Which biaxial strain in the (110) plane gives Sr2ZnMoO6 (Fm-3m) a band gap of 4.006 eV, within 0.004 eV? To find out, we calculate the band gap with HSE06@PBE in GPAW at several settings. Before these calculations, the structures were relaxed with a different method, PBE. Only the settings -3, -2, -1 and 0 % are open to calculation, and no values in between can be tried.

The search opens with a run at 0 %, which gives 4.016 eV.
Starting at an end of the range gave a value that was too high. That leaves a single direction to search in, and the next choice is -2 %. It yields 3.957 eV.
The target is caught between -2 % and 0 %. A run at -1 %, in between, gives 4.005 eV.
We have our answer: -1 %, giving 4.005 eV. It took three runs to get there.